The aim here is to identify, among 12 crystals of space group P1, a crystal whose volume per atom equals 23.18 Å³ within 0.50 Å³. Candidates are calculated one after another with PET-OMat-S in UPET 0.3.1.

The following table lists the candidates together with their known mean atomic mass.

| candidate | mean atomic mass (u) |
|---|---|
| SiGeSnO6 | 35.0 |
| SiO2 | 20.0 |
| SnO2 | 50.2 |
| ZrHf2SnO8 | 57.9 |
| GeO2 | 34.9 |
| In12Bi2SbAs3P6 | 97.0 |
| AlGaBiP | 84.2 |
| MgZnCd2Se4 | 78.8 |
| Zn3Cd2HgS6 | 67.8 |
| MgZnCd2Te2S2 | 79.2 |
| Li2AlInSeS3 | 41.4 |
| Li6Sb2Se3S3 | 44.2 |

For crystals of space group P1, earlier results suggest that a higher mean atomic mass usually accompanies a larger volume per atom, and the candidates are chosen with this in mind.

The first candidate is ZrHf2SnO8, for which the volume per atom comes out as 11.96 Å³.

The result lies below the target. A candidate with a higher mean atomic mass is therefore selected, namely In12Bi2SbAs3P6, at 97.0 u, and its calculation yields 30.14 Å³.

The last two results, joined by a straight line, point to a mean atomic mass of about 82.0 u. This is best matched among the remaining candidates by AlGaBiP (84.2 u), for which the value is 26.70 Å³.

On a linear estimate, the target should be met at a mean atomic mass near 71.1 u. Zn3Cd2HgS6, with a mean atomic mass of 67.8 u, is the nearest of the remaining crystals and gives 23.10 Å³.

This crystal thus satisfies the criterion, and the search ends here.